**Searching crystals that contain lithium for a given longitudinal speed of sound**

The longitudinal speed of sound is to be 4.946 km/s, within 0.200 km/s, for one of 11 crystals that contain lithium. Candidates are calculated singly with PET-OMAD-S, using UPET.

For reference, earlier calculations provide the mean nearest-neighbour distance of every candidate:

| candidate | structure | mean nearest-neighbour distance (Å) |
|---|---|---|
| CaLiAlAg | F-43m | 2.93 |
| LiAg2 | CdI2 type | 2.76 |
| LiIn2Pd | Heusler | 2.82 |
| Li6MgCl8 | Fm-3m | 2.51 |
| Li2TaVSe6 | R3 | 2.42 |
| LiScTe4 | P2_1/c | 2.82 |
| NaLi3Br4 | Pm-3m | 2.79 |
| Li3N | P6_3/mmc | 2.04 |
| LiCu3 | Cu3Au type | 2.53 |
| Li7SbO6 | R3 | 1.92 |
| LiRhO2 | R-3m | 2.08 |

Among crystals that contain lithium, a larger mean nearest-neighbour distance has mostly gone with a lower longitudinal speed of sound in earlier results, and we use this to choose.

The first candidate is LiAg2. Its longitudinal speed of sound comes out at 3.750 km/s. Too low, so LiCu3 is tried next, with its smaller mean nearest-neighbour distance of 2.53 Å. Result: 4.730 km/s. A linear estimate from the last two results gives a mean nearest-neighbour distance of roughly 2.48 Å. The closest remaining candidate is Li6MgCl8, at 2.51 Å, which gives 4.951 km/s. This crystal therefore meets the requirement, which ends the search.